# Searching crystals of space group P-1 for a target formation energy

We have 12 crystals of space group P-1 and want the one whose formation energy is -0.44 eV/atom, within 0.08 eV/atom. Each candidate gets its own PBEsol calculation in GPAW 26.7.0, one after another.

For every candidate the mean atomic mass is already known, and here it is:

| candidate | mean atomic mass (u) |
|---|---|
| Cr3Se4 | 67 |
| VCdBiO6 | 52 |
| TaNb2WO8 | 57 |
| Na4SiO4 | 20 |
| Ta2NbWS8 | 75 |
| AgGeF6 | 37 |
| Pt2Te3Se | 142 |
| Li4Sc2BiSbS8 | 44 |
| PdPtAs4 | 100 |
| Zr2HfSnO8 | 51 |
| MgWH2O5 | 32 |
| TiTaNbVSe8 | 84 |

For crystals of space group P-1, earlier results show that the mean atomic mass and the formation energy mostly rise together, with a higher mean atomic mass going along with a higher formation energy, and that guides the search.

Beginning with TaNb2WO8, we get a formation energy of -2.45 eV/atom. We're below the target, so we pick Pt2Te3Se, whose mean atomic mass of 142 u is higher. That gives -0.40 eV/atom. That settles it: this crystal is the one we were looking for.